Task: find which of 11 crystals of space group I-4m2 has a density of 8.288 g/cm³, within 0.100 g/cm³. Density is calculated one candidate at a time with PET-OMAD-S+D3(BJ) in UPET 0.3.1.

Each candidate's mean atomic mass is known in advance:

```
candidate    mean atomic mass (u)
Ga5SbAs2P2                  68.22
LuScV2O8                    37.48
ZnCd2Se3                    87.85
Al5As2P3                    37.77
Ga4InSb3As2                 90.88
Al2GaSbAs2                  65.88
Al5SbAs2P2                  46.85
Al2InAs3                    65.59
Mg4CdS5                     36.99
Al2BAs3                     48.26
Hg5Te3Se2                  154.37
```

Earlier results for crystals of space group I-4m2 mostly pair a higher mean atomic mass with a higher density. The next candidate is chosen on that basis.

First run: Al5As2P3, giving 3.010 g/cm³.

Ga4InSb3As2 follows, chosen for its higher mean atomic mass of 90.88 u. Result: 5.740 g/cm³.

A straight line through the last two results puts the target at a mean atomic mass of about 140.45 u. Closest among those left is Hg5Te3Se2 (154.37 u), which gives 8.237 g/cm³.

That meets the target within the tolerance. This crystal is the one sought, and the search ends here.